## Determination of the pressure at which HfNiSi2Ge2 (F222) attains a specified mean nearest-neighbour distance

The pressure at which the mean nearest-neighbour distance of HfNiSi2Ge2 (F222) reaches 2.6848 Å, within 0.0010 Å, is sought. It is determined by calculations with PBE in VASP. No settings other than 0, 1.5, 3 and 4.5 GPa are available for runs.

A first calculation is made at 3 GPa, with the result 2.6688 Å. A value that is too low has been obtained up to this point. Given that pressure usually brings the atoms closer together, the next run is made at 0 GPa. The result is 2.6852 Å. Accordingly, 0 GPa is the setting sought, with a value of 2.6852 Å.